Search over biaxial strain in the (100) plane for the band gap of CdBiS2Cl (Pnma)

The question was at which biaxial strain in the (100) plane the band gap of CdBiS2Cl (Pnma) reached 2.05 eV, within 0.01 eV. It was answered with PBEsol calculations in GPAW. Runs were available for -3, -2, -1 and 0 %, and only for these.

A first run was made at 0 %. It gave 1.90 eV. The first run used a setting at one end of the range and gave a value that was too low. The search therefore moved to the only side left and tried −2 %, which gave 2.00 eV. A linear estimate from the last two runs put the target at about −3.0 %. The run was made at −3 %, the closest setting available, and gave 2.05 eV. With this the target of 2.05 eV was met within the tolerance, and the search stopped.

The table below lists each run described above, in chronological order.

```
strain (%),band gap (eV)
0,1.90
-2,2.00
-3,2.05
```